Worked example: a target minimum direct gap among crystals that contain manganese

Which of these 12 crystals that contain manganese reaches a minimum direct gap of 3.232 eV, within 0.070 eV? Candidates are calculated singly with HSE06 in VASP 6.6.1. Before these calculations, the crystal structures were relaxed with PBEsol.

Each candidate's mean atomic mass is available from the start:

| candidate | structure | mean atomic mass (u) |
|---|---|---|
| ZrMnO3 | R-3 | 38.83 |
| KMnSb | P4/nmm | 71.93 |
| CaMnAsF | P4/nmm | 47.23 |
| HfTiMn2O6 | R3 | 43.22 |
| SrMnO3 | I4/mcm | 38.11 |
| MnGeO3 | R-3 | 35.11 |
| BaMnAsF | P4/nmm | 71.55 |
| Mn3CrAgO8 | C2/m | 34.82 |
| TiMnO3 | R-3 | 30.16 |
| ZrTiMn2O6 | R3 | 34.50 |
| NaMnAs | P4/nmm | 50.95 |
| MgMnTeSe | Cm | 71.45 |

Earlier results for crystals that contain manganese show that a higher mean atomic mass mostly goes with a smaller minimum direct gap. This guides the choice. First, BaMnAsF. Its minimum direct gap comes out as 1.770 eV. Too low, so the next pick has a lower mean atomic mass: NaMnAs, 50.95 u, giving 1.901 eV. To bring the value up, we choose a lower mean atomic mass. TiMnO3 has 30.16 u and gives 3.191 eV. Its value matches 3.232 eV within the tolerance, so this is the crystal looked for.